Of 10 crystals of three elements, we looked for one with an exciton binding energy of 3.17 eV to within 0.07 eV, calculating the exciton binding energy with G0W0+BSE in VASP for one candidate at a time. Before these calculations, the crystal structures were relaxed with r2SCAN. The refractive index at 589 nm with excitons of each candidate was known from earlier calculations:

| candidate | refractive index at 589 nm, with excitons |
|---|---|
| SrTiO3 (I4/mcm) | 2.4 |
| MgMoO4 (I4_1/a) | 2.1 |
| TiZnO3 (R-3) | 2.2 |
| RbReO4 (I4_1/a) | 1.7 |
| BaWO4 (I4_1/a) | 1.8 |
| CaWO4 (I4_1/a) | 2.0 |
| Ti3GeO8 (P-4m2) | 1.7 |
| CaTiO3 (R3c) | 2.2 |
| SrWO4 (I4_1/a) | 1.9 |
| CaMoO4 (I4_1/a) | 2.0 |

Earlier results for crystals of three elements showed that those with a higher refractive index at 589 nm with excitons mostly had a smaller exciton binding energy, and this guided the choice.

The first candidate was SrWO4, with an exciton binding energy of 1.81 eV. The value fell short of the target, so we moved to a lower refractive index at 589 nm with excitons and took RbReO4 (1.7), which gave 3.19 eV. With this result the crystal was identified, and the search was complete.